**Searching crystals of three elements for a chosen maximum zone-centre phonon frequency without LO shift**

Which of 11 crystals of three elements has a maximum zone-centre phonon frequency without LO shift of 381.84 cm⁻¹, within 20.00 cm⁻¹? We calculate the maximum zone-centre phonon frequency without LO shift for one candidate at a time, with PBEsol in VASP 6.6.1.

We already have the volume per atom for all candidates from earlier calculations. They are listed below.

\begin{tabular}{lrr}
\hline
candidate & structure & volume per atom (Å³) \\
\hline
Ti3InN2 & P6\_3/mmc & 12.428 \\
CeRu2Si2 & I4/mmm & 16.563 \\
TiGeO3 & Amm2 & 11.988 \\
BiVO4 & I4\_1/a & 12.595 \\
ZrHfO4 & P-4m2 & 10.943 \\
VMoN2 & R-3m & 9.182 \\
Ba2ZrS4 & I4/mmm & 27.225 \\
K3Sb2Cl9 & P321 & 32.020 \\
CdPtPb & half-Heusler & 22.985 \\
MnInCl3 & R3m & 24.390 \\
ZnNiCu2 & P4/mmm & 11.437 \\
\hline
\end{tabular}

We choose the next candidate with a rule from earlier results. For crystals of three elements, the maximum zone-centre phonon frequency without LO shift is mostly lower when the volume per atom is larger.

First we calculate Ti3InN2. Its maximum zone-centre phonon frequency without LO shift is 576.15 cm⁻¹. This is too high. So we pick a crystal with a larger volume per atom: CdPtPb, with 22.985 Å³. It gives 123.61 cm⁻¹. A linear estimate through the two most recent results gives a volume per atom of about 16.961 Å³. Of the candidates still available, CeRu2Si2 lies nearest at 16.563 Å³, and its result is 395.77 cm⁻¹. This crystal meets the target of 381.84 cm⁻¹. The search ends after three runs.